# Search over pressure for a target band gap in GeSnS2 (Pmn2_1)

The task is to find the pressure at which the band gap of GeSnS2 (Pmn2_1) reaches 0.558 eV, within 0.030 eV, using LDA (VWN) calculations in FLEUR MaX-R8.1. Structures used here come from an earlier relaxation with rVV10. Runs are possible at 0, 2, 4 and 8 GPa only, so the answer has to be one of these settings.

Starting at 8 GPa, the calculation gives 0.293 eV. With the first setting already at the limit of the range and its result too low, every remaining candidate lies on one side. Next in line is 2 GPa, with a result of 0.696 eV. Linear estimation from the last two runs gives about 4.1 GPa. At 4 GPa, the closest setting available, the result is 0.572 eV. This is within the tolerance, and the search ends after three runs.

The complete set of runs, in the order in which they were made, is given in the table below.

| pressure (GPa) | band gap (eV) |
|---|---|
| 8 | 0.293 |
| 2 | 0.696 |
| 4 | 0.572 |